## Finding the thickness of a film with (110) faces that gives InSb (zinc blende) a chosen electron affinity

Calculations with PBE in VASP are used to find out at which thickness of a film with (110) faces the electron affinity of InSb (zinc blende) equals 4.26 eV, within 0.02 eV. Only the following settings are available for runs: 4.7, 9.4, 14.1 and 18.8 Å.

A first calculation at 9.4 Å yields 3.87 eV. We are below the target and do not yet know in which direction the value rises, so a second run is made at 4.7 Å. It yields 3.77 eV. Since the value moved the wrong way, the next setting is 18.8 Å, on the other side. The result is 4.25 eV. That is within the tolerance, and the search is complete.